## Target density within crystals that contain zinc

The target is a density of 13.002 g/cm³, within 0.200 g/cm³. The candidates are 16 crystals that contain zinc. One candidate at a time is calculated with RPBE in VASP. The following table lists each candidate with its mean atomic mass.

```
candidate           mean atomic mass (u)
Zn2CdO3 (P3m1)                     48.53
ScZnAlC2 (P-4m2)                   32.27
ZnHgSe2 (P3m1)                    105.98
Zn3Sb2P4 (P-43m)                   62.62
Zn2SeS (P3m1)                      60.45
ZnCu (CsCl type)                   64.46
Ti2ZnN2 (P4mm)                     37.83
YZn (CsCl type)                    77.14
MgZn (Pmma)                        44.84
MnZn (CsCl type)                   60.16
ZnSiN2 (R3m)                       30.37
Zn2CdSb2P4 (P-42m)                 67.84
LaZn (CsCl type)                  102.14
Mg3ZnS4 (Pm-3m)                    33.32
ZnAu (CsCl type)                  131.18
LaZnAg (P-6m2)                    104.05
```

Earlier results for crystals that contain zinc show a trend. Those with a higher mean atomic mass mostly have a higher density. This guides the choice of candidate. First, LaZnAg is calculated. It gives 6.933 g/cm³. The value is too low. The search moves to a higher mean atomic mass. For ZnAu, with 131.18 u, the result is 13.021 g/cm³. The crystal matches the target within the tolerance. No further candidates are needed.